For InBrO (Pmmn), the aim is a mean nearest-neighbour distance of 2.3611 Å, within 0.0020 Å, and the strain along [010] under uniaxial stress needed for it is sought through calculations with PET-OMat-S+D3(BJ) in UPET 0.3.1. Runs could be performed at 0, +1.5, +3 and +4.5 % and at no other settings.

The first run, at 0 %, gives 2.3329 Å. Here the value was too low, and stretching a crystal usually moves its atoms apart. The next setting chosen on that basis was +3 %, giving 2.3612 Å. Since this is within the tolerance of the target value, the search was complete after two runs. Between the runs, interpolation gives about +2.99 % as the point where 2.3611 Å is reached exactly.